Using PET-OMat-S in UPET, I searched for the strain along [100] under uniaxial stress that brings the mean nearest-neighbour distance of Hf2CN (C2/m) to 2.2638 Å, within 0.0005 Å. The settings are limited to -3, -2, -1 and 0 %, so any run has to use one of them.

The search began at -2 %, with a result of 2.2563 Å. The current value is too low. Stretching a crystal usually moves its atoms apart, so I chose -1 % as the next setting. It gave 2.2597 Å. The last two runs put the target at about +0.2 % on a straight line. At 0 %, the nearest available setting, I got 2.2635 Å. Since this lies within the tolerance, no further runs were needed. The search took three runs in total.